Finding the strain along [100] under uniaxial stress that gives SiC (Cm) a chosen volume per atom

The aim is to find the strain along [100] under uniaxial stress at which SiC (Cm) has a volume per atom of 11.19 Å³, within 0.01 Å³. The runs use GFN1-xTB in tblite. The possible settings are -0.8, 0, +0.8 and +1.6 %. Values between them were not calculated.

The search starts at 0 %. This gives 11.22 Å³.

The result so far was too high. Since stretching a crystal usually gives it more volume, the next run used -0.8 %. It gave 11.19 Å³. The value is within the tolerance of the target, so the search stopped.